Matching a target mean nearest-neighbour distance within a set of crystals of three elements

We have 16 crystals of three elements and want the one with a mean nearest-neighbour distance of 1.97 Å, allowing 0.03 Å. The mean nearest-neighbour distance is calculated with r2SCAN in the unnamed plane-wave code for one candidate at a time.

Each candidate comes with a known mean atomic mass, shown in this table.

| candidate | structure | mean atomic mass (u) |
|---|---|---|
| CuHgAs | P4/nmm | 113.0 |
| HfTaSi | P4/nmm | 129.2 |
| HfWO4 | Cmmm | 71.1 |
| Hf3TaC4 | P4/mmm | 95.6 |
| In5AsP4 | I-4 | 77.3 |
| Si3GeO8 | P321 | 23.7 |
| VAlFe2 | Heusler | 47.4 |
| LaTaO4 | C2/c | 64.0 |
| DyPtBi | half-Heusler | 188.9 |
| Mg2CdSe3 | Cc | 66.3 |
| NbV2Si6 | C222 | 40.4 |
| In3NiCu | P3m1 | 93.3 |
| GaIn3P4 | Pm | 67.3 |
| ZnCuO2 | P3m1 | 40.2 |
| LiNbBr3 | P6_3/mmc | 67.9 |
| LuRu3C | Pm-3m | 98.0 |

For crystals of three elements, a higher mean atomic mass mostly goes with a larger mean nearest-neighbour distance, according to earlier results. This helps us decide which candidate to try. First we calculate Mg2CdSe3 and obtain 2.59 Å. Since we are above the target, we move to a lower mean atomic mass and try Si3GeO8, with a mean atomic mass of 23.7 u. This gives 1.62 Å. The last two results, joined by a straight line, point to a mean atomic mass of about 39.1 u. Among those left, ZnCuO2 is closest at 40.2 u. It gives 1.94 Å. This lies within the tolerance of the target, so we have found our crystal.